### Following the minimum optical phonon frequency of Ni3Si (Cu3Au type) as the biaxial strain in the (111) plane changes, up to the target value

The question here is at which biaxial strain in the (111) plane the minimum optical phonon frequency of Ni3Si (Cu3Au type) reaches 197.19 cm⁻¹, within 2.00 cm⁻¹, and we answer it with PBEsol calculations in VASP. What we have to work with is a fixed set of settings, namely 0, +1.2, +2.4 and +3.6 %.

Our opening run at 0 % yields 209.31 cm⁻¹. The first run lay at the limit of the available settings, and its value is too high. Of the settings left, +2.4 % is taken next. The result is 182.58 cm⁻¹.

Following a straight line through the last two results lands us near +1.1 %. Running at the closest setting, +1.2 %, we get 197.81 cm⁻¹. That is close enough, and with three runs made the search is finished.